Crystals that contain tin screened for a wanted volume per atom

This section identifies which of 10 crystals that contain tin has a volume per atom of 26.3 Å³, within 0.7 Å³. We calculated candidates one by one with PET-OMat-S in UPET 0.3.1. The table gives the mean atomic mass, known beforehand for all candidates.

\begin{tabular}{lr}
\hline
candidate & mean atomic mass (u) \\
\hline
Li2AgSn2 (I4\_1/amd) & 71.8 \\
HfSnS4 (I-4m2) & 70.9 \\
Cs2SnI4Br2 (Imm2) & 116.9 \\
GeSn3 (P3m1) & 107.2 \\
HfSn2Pb3S9 (Cmmm) & 88.4 \\
Ge3SnTe4 (Cmmm) & 105.9 \\
Cs2SnBr6 (Fm-3m) & 96.0 \\
HfSnPb2S6 (Pmm2) & 90.4 \\
CoCuSn2 (P-6m2) & 90.0 \\
SnPb2TeSe2 (Imm2) & 136.4 \\
\hline
\end{tabular}

We guided the choice by a trend seen in earlier results for crystals that contain tin. Those with a higher mean atomic mass mostly show a larger volume per atom.

1. For HfSnPb2S6, the first candidate, the volume per atom is 27.4 Å³.
2. To lower the result, we chose HfSn2Pb3S9, whose mean atomic mass is lower (88.4 u). This gives 26.0 Å³.

This is the crystal that was sought.